Sought: the strain along [010] under uniaxial stress that brings the mean nearest-neighbour distance of HfTiPb2O6 (Pmm2) to 2.061 Å, within 0.001 Å. Each run uses PBE in VASP 6.6.1. Runs are restricted to -0.75, 0, +0.75 and +1.5 %, and the search is confined to these settings.

A first run at 0 % yields 2.054 Å. It is known that stretching a crystal usually moves its atoms apart. Because the current value is too low, the next run used +0.75 % and obtained 2.057 Å. By a straight line through the last two runs, the target lies at about +1.75 %. Taking the nearest setting, +1.5 %, the result is 2.060 Å. Since the result is within the tolerance, the search ends.